Using GPAW with LDA, we search for the pressure at which the minimum direct gap of H3C5 (P2_1/c) equals 2.34 eV to within 0.02 eV. We take the crystal structures as relaxed earlier with HSE06+D3. The settings open to us are limited to 0, 2, 4 and 6 GPa, so only these can be considered.

Our starting point is 0 GPa. There the result is 2.52 eV. Too high at the first, end-of-range setting. That leaves settings on one side only. The next, 2 GPa, gives 2.35 eV. That lies close enough to the target of 2.34 eV, and the search is complete after two runs.